### Mean nearest-neighbour distance of B2SbAs (R3m) as a function of biaxial strain in the (11-20) plane

The question addressed here is at which biaxial strain in the (11-20) plane the mean nearest-neighbour distance of B2SbAs (R3m) comes to 2.149 Å, allowing a deviation of 0.002 Å. Calculations with PBEsol, run in VASP, are used to answer it. Runs can be carried out at 0, +1.5, +3 and +4.5 % and at no other settings.

The first run, at 0 %, gives 2.116 Å. The value so far was too low, and since stretching a crystal usually moves its atoms apart, the search moved to +3 %, which gave 2.149 Å. This meets the target of 2.149 Å within the tolerance, and the search stopped after two runs in total.